### Worked example: searching crystals of space group Pmmm for a given volume per atom

Problem: which of 9 crystals of space group Pmmm has a volume per atom of 56.3 Å³, within 1.0 Å³? The volume per atom is calculated for one candidate at a time with PBE in the unnamed plane-wave code.

Already available for each candidate is its mean atomic mass, as listed here.

| candidate | mean atomic mass (u) |
|---|---|
| Ge3SnSe4 | 81.56 |
| TiC2 | 23.96 |
| TiTe2 | 101.02 |
| ScAlN2 | 24.99 |
| I | 126.90 |
| Si5Ge | 35.51 |
| BAs | 42.87 |
| Br | 79.90 |
| HfC4 | 45.31 |

To guide the choice, we use a trend from earlier results for crystals of space group Pmmm: those with a higher mean atomic mass mostly have a larger volume per atom.

To start, we take ScAlN2, which gives 19.9 Å³. Too low, then. Next is I, whose mean atomic mass of 126.90 u is higher, and it yields 55.8 Å³. Since this crystal meets the target, the search is complete after two runs.